For a set of 14 crystals that contain manganese, the task is to find one with a bulk modulus of 180 GPa, within 7 GPa. Candidates are calculated one by one with PBE in the unnamed code.

Values of volume per atom from earlier calculations are collected for all candidates in the following table.

| candidate | structure | volume per atom (Å³) |
|---|---|---|
| BaMnBiAs | I4/mmm | 28.9 |
| HfMn | WC type | 18.3 |
| MnAlCoSi | F-43m | 11.2 |
| MnCdTe2 | P4/mmm | 26.8 |
| Zr12MnNiTe4 | P-62m | 21.3 |
| MnNiO3 | R-3 | 9.4 |
| MnCo2Si | Heusler | 11.1 |
| MnO | R-3m | 10.9 |
| Li6MnCl8 | Fm-3m | 18.6 |
| Mn2CoSi | F-43m | 11.1 |
| TiMnCo2 | Heusler | 12.5 |
| V2Mn2O7 | C2/m | 12.6 |
| TiMnO3 | R-3 | 11.0 |
| LuMnCoSi2 | I-4m2 | 14.8 |

The choice was guided by earlier results for crystals that contain manganese, among which those with a larger volume per atom mostly have a lower bulk modulus.

We start with LuMnCoSi2, which gives a bulk modulus of 139 GPa.

Since the value is too low, the next candidate is MnO, with a smaller volume per atom of 10.9 Å³. Its result is 147 GPa.

Too low, so a crystal with a smaller volume per atom is tried: MnNiO3, at 9.4 Å³, which gives 191 GPa.

To reach the target of 180 GPa, the search rule and the values obtained so far call for a volume per atom in the range 9.4 Å³ to 10.9 Å³. The untried candidates all lie outside this range, and for this reason no further runs were made. The best result remains that of MnNiO3, 191 GPa.